How to pick, from crystals that contain zirconium, a crystal with a chosen maximum zone-centre phonon frequency without LO shift

We want to find, among 12 crystals that contain zirconium, a crystal with a maximum zone-centre phonon frequency without LO shift of 795.18 cm⁻¹, allowing 20.00 cm⁻¹ either way. The maximum zone-centre phonon frequency without LO shift is calculated for one candidate after another with SevenNet-0+D3(BJ) in SevenNet 0.13.0. The table below lists the bulk modulus of each candidate, taken from earlier calculations.

| candidate | bulk modulus (GPa) |
|---|---|
| Ba3Zr2HfO9 (P4/mmm) | 161.76 |
| SrCaZr2O6 (Cmmm) | 151.72 |
| Zr2HfSiO8 (C2/m) | 204.96 |
| KLaZr2O6 (P4/mmm) | 163.71 |
| ZrSnS4 (P2/m) | 34.09 |
| Zr3HfS8 (P-43m) | 124.91 |
| ZrHfGe2O8 (I-4) | 220.75 |
| BaZrI2O2 (P4mm) | 34.94 |
| SrZr2PbO6 (Cmmm) | 154.45 |
| Ba3ZrSn2O9 (P-3m1) | 147.54 |
| Zr3HfSe6S2 (Pm) | 33.41 |
| Zr2HfSiO8 (Immm) | 205.00 |

When we look at earlier results for crystals that contain zirconium, a higher bulk modulus tends to go with a higher maximum zone-centre phonon frequency without LO shift. That gives us a sensible way to choose.

To begin, we take KLaZr2O6, which gives 759.84 cm⁻¹.

The result is below the target. Following the rule of thumb, we move to a higher bulk modulus and choose Zr2HfSiO8 (Immm) (205.00 GPa), which gives 798.25 cm⁻¹.

We are now close enough to the target of 795.18 cm⁻¹, and this crystal is the one we wanted.